### Identifying, among crystals that contain titanium, a crystal with a specified Young's modulus

The search covers 12 crystals that contain titanium, of which one with a Young's modulus of 404 GPa, to within 10 GPa, is required. Each candidate is calculated individually with PET-MAD-S 1.6 in UPET. The table below lists the mean nearest-neighbour distance of each candidate, taken from earlier calculations.

| candidate | mean nearest-neighbour distance (Å) |
|---|---|
| YTi2AlN4 (P-42m) | 1.98 |
| HfTi2CN2 (P3m1) | 2.16 |
| Ti4BN3 (Pm-3m) | 2.15 |
| HfTi2VSi8 (C222) | 2.51 |
| HfTi2NbN4 (P2/m) | 2.15 |
| Ti2NbRu4Mo (Pmmm) | 2.66 |
| HfTi2WSi4 (Pm) | 2.48 |
| Hf2TiC3 (P-3m1) | 2.26 |
| TiAlIrW (F-43m) | 2.68 |
| Hf2Ti2C3N (R3m) | 2.21 |
| TiWSn4 (Fdd2) | 2.82 |
| Hf2TiC2N (P3m1) | 2.23 |

For crystals that contain titanium, earlier results suggest that a larger mean nearest-neighbour distance usually accompanies a lower Young's modulus, and the candidates are chosen with this in mind.

The first calculation, for Ti2NbRu4Mo, gives a Young's modulus of 176 GPa.

This result is too low, so a crystal with a smaller mean nearest-neighbour distance is taken next: HfTi2CN2, with a mean nearest-neighbour distance of 2.16 Å. It gives 410 GPa.

This crystal is therefore the one sought, and the search ends.